**Screening crystals of four elements for a given maximum zone-centre phonon frequency without LO shift**

Using SevenNet-l3i5 in SevenNet, I calculate the maximum zone-centre phonon frequency without LO shift of one candidate at a time, looking among 13 crystals of four elements for a value of 527.8 cm⁻¹ within 30.0 cm⁻¹. The table below lists the volume per atom of every candidate, taken from earlier calculations.

```
candidate            volume per atom (Å³)
MgAl4CuO8 (F-43m)                     9.8
TiAlBi2O6 (C2/m)                     11.9
LuGa2InO6 (P-3m1)                    12.1
Ba3TaRu2O9 (P4/mmm)                  13.7
LiTa2AgO6 (R3)                       11.9
Sc2V2CuIr (P4/mmm)                   16.4
MgZn2CdS4 (Amm2)                     23.5
Ga2In2SbAs3 (R3m)                    28.3
NaNb2AgO6 (R3)                       12.7
Sc3AgAs2Se2 (P-4m2)                  28.7
NiRuSiGe (P2_1)                      13.1
La2YAg3O6 (C2/m)                     18.9
CuPdPtSn (F-43m)                     16.0
```

Guide for the choice: in earlier results for crystals of four elements, crystals with a larger volume per atom have mostly had a lower maximum zone-centre phonon frequency without LO shift.

The first candidate is Sc3AgAs2Se2, and its maximum zone-centre phonon frequency without LO shift comes out as 234.7 cm⁻¹.

The result is below the target. Next is La2YAg3O6, whose volume per atom is smaller at 18.9 Å³. It gives 576.9 cm⁻¹.

The result is above the target. Next is MgZn2CdS4, whose volume per atom is larger at 23.5 Å³. It gives 344.3 cm⁻¹.

Outcome: no match. By my results and the rule guiding the search, the wanted volume per atom lies between 18.9 Å³ and 23.5 Å³. None of the candidates I have not yet tried falls inside those bounds. The closest was La2YAg3O6, at 576.9 cm⁻¹.